**Volume per atom of Cu2ZnSnSe4 (I-42m) as a function of strain along [110] under uniaxial stress**

The task is to find the strain along [110] under uniaxial stress at which Cu2ZnSnSe4 (I-42m) has a volume per atom of 22.886 Å³, within 0.010 Å³. The runs use r2SCAN in the unnamed code. The calculations can be done at -2.4, -1.6, -0.8 and 0 % and at no other setting.

A first calculation at 0 % yields 23.102 Å³.

Because stretching a crystal usually gives it more volume and the current value is too high, the next setting to try is −0.8 %. This yields 23.030 Å³.

The last two runs define a straight line. It hits the target near −2.40 %. The run at −2.4 %, the nearest setting, gives 22.880 Å³.

The target was 22.886 Å³. This result is within the tolerance, so the search ends.